### Which strain along [111] under uniaxial stress gives Cs2SeBr6 (Fm-3m) the wanted volume per atom

The question was at which strain along [111] under uniaxial stress the volume per atom of Cs2SeBr6 (Fm-3m) reached 33.39 Å³, within 0.05 Å³. We answered it with PBEsol calculations in VASP. Runs were possible only at -2.4, -1.2, 0, +1.2 and +2.4 %.

A first run at +1.2 % came out at 34.06 Å³. We had a value that was too high. The physics was clear: stretching a crystal usually gives it more volume. So -1.2 % came next. Its result was 33.59 Å³. Fitting a straight line to the last two points gave about -2.2 %. At -2.4 %, the nearest available setting, the value was 33.40 Å³. That met the tolerance. The search was over after three runs.